The question addressed here is which of 13 crystals that contain nickel has a volume per atom of 15.5 Å³, within 0.3 Å³. The volume per atom is calculated for one candidate at a time with r2SCAN+rVV10 in the unnamed code. Each candidate's mean atomic mass has been determined previously and is shown below.

| candidate | structure | mean atomic mass (u) |
|---|---|---|
| Ni3RuSi8 | C2/m | 41.8 |
| CoNiO2 | R-3m | 37.4 |
| NiGe | CsCl type | 65.7 |
| Al6Ni2PtRh3 | P4mm | 65.3 |
| NiRu2 | P-62m | 86.9 |
| MnFe2Co4Ni5 | Pmmm | 58.0 |
| Al3Ni4Ge | Im-3m | 48.5 |
| NiC6 | P6/mmm | 18.7 |
| YNi2Si2 | I4/mmm | 52.5 |
| NiCu7Ag2Ir2 | Pmm2 | 92.0 |
| NiIrSi4 | R-3m | 60.5 |
| ZrNiGe | P6_3mc | 74.2 |
| NiSnSb | half-Heusler | 99.7 |

For crystals that contain nickel, the mean atomic mass and the volume per atom have been found to rise together in most cases, which informs the selection of the next candidate. For NiC6, the first candidate, the volume per atom is found to be 8.2 Å³. Since the value falls short of the target, the search turns to a crystal with a higher mean atomic mass, namely ZrNiGe (74.2 u). The result is 15.7 Å³. The value lies within the tolerance of the target, and the crystal sought has been identified after two runs.